Adjusting the minimum direct gap of PtS (P4_2/mmc) by thickness of a film with (101) faces

The question addressed here is which thickness of a film with (101) faces gives PtS (P4_2/mmc) a minimum direct gap of 0.370 eV, with a tolerance of 0.010 eV. The answer is obtained from PBE calculations in VASP 6.6.1. The set of admissible settings is restricted to 9.2, 12.2, 15.3 and 18.3 Å.

The search begins at 9.2 Å, where the result is 0.560 eV.

With the first run placed at the limit of the range and its value above the target, the choice of direction is fixed. The workflow proceeds to 12.2 Å, for which the result is 0.475 eV.

The direction of the last step was correct, though the target was not yet reached. A run at 15.3 Å, further along, yields 0.392 eV.

Since the previous step moved toward the target without reaching it, the setting is advanced to 18.3 Å, where the result is 0.364 eV.

The target is met at 18.3 Å, where the value is 0.364 eV. This concludes the search after four runs.